At which share of Zn replaced by Mg does the bulk modulus of ZnSiN2 (P3m1) come to 172.42 GPa, within 1.00 GPa? This is found out here by a series of calculations with PET-OMAD-S, carried out in UPET 0.3.1. Calculations can be run only at the following settings: 0, 33.3, 66.7 and 100 %.

To begin with, a calculation is made at 66.7 %. It gives 163.82 GPa.

The result is too low, but with only one run it is not known which way the setting should be changed. A second run is therefore made at 100 %, and 157.22 GPa is obtained.

A straight line through the last two runs reaches the target at about 23 %. The nearest setting available is 33.3 %, where 172.53 GPa is obtained.

This is within the tolerance, so the search is complete.